Identifying a crystal of specified Young's modulus among crystals of four elements

Which of 15 crystals of four elements has a Young's modulus of 55.25 GPa, to within 10.00 GPa? To answer this, candidates are calculated one after another with PBEsol in VASP.

The table below lists the volume per atom of the candidates, taken from earlier calculations.

```
candidate	volume per atom (Å³)
Be3HgSe2S2 (P3m1)	18.0
YTi2S4I (P4/mmm)	24.5
MgZn2TeSe2 (P3m1)	25.6
AlGa2As2P (I-4m2)	21.9
Ag6AsPSe8 (Pm)	23.7
Hf2NiPtSn2 (R3m)	19.6
Ba2ZrPbO6 (Fm-3m)	15.2
Sr2NbAlO6 (Fm-3m)	11.7
Al3InAs2N2 (P-4m2)	16.4
TaWMo2Si8 (Cmm2)	13.6
LiMgPdSn (F-43m)	16.6
CsGeI2Br (P4/mmm)	38.0
GeSnSeS (R3m)	22.8
AlB2AsP2 (I-4m2)	15.0
Ti2Co2NiSi4 (P3m1)	13.7
```

For crystals of four elements, earlier results indicate that the Young's modulus is mostly lower where the volume per atom is larger. This trend is used to choose the next candidate. The search begins with Al3InAs2N2, which gives 129.19 GPa. Since the result is too high, the search moves to a larger volume per atom. The candidate AlGa2As2P, whose volume per atom is 21.9 Å³, gives 111.68 GPa. This is too high, so a crystal with a larger volume per atom is taken next. The choice is MgZn2TeSe2, with a volume per atom of 25.6 Å³, and it gives 53.12 GPa. This crystal therefore meets the target of 55.25 GPa, and the search concludes after three runs.